This section asks one question. What pressure gives AgHF2 (R-3m) a minimum direct gap of 2.30 eV, within 0.02 eV? Runs with rSCAN in GPAW settle it. A separate relaxation with PBEsol gave the crystal structures used here. Only the settings 0, 4, 8 and 12 GPa are available for runs.

First, a run at 0 GPa. It gives 1.91 eV. The search started from an extreme setting. That run gave a value that was too low. All remaining settings therefore lie on one side. The next choice was 8 GPa, which gave 2.30 eV. This is close enough to the target of 2.30 eV. The search stops here.